**Finding the volume per atom that gives NaH (rock salt) a target pressure**

At which volume per atom does the pressure of NaH (rock salt) reach -2.2 GPa, within 0.1 GPa? We answer this with HSE06 calculations in the unnamed plane-wave code. Our choice is restricted to 13.781, 13.946, 14.097, 14.527, 15.108 and 15.398 Å³, because these are the only settings at which a run can be done.

The starting run at 15.108 Å³ comes out at -1.8 GPa.

The current value is too high, and since a smaller volume means a higher pressure, we choose 15.398 Å³ for the next run. It yields -2.1 GPa. That is within the tolerance, and the search ends here.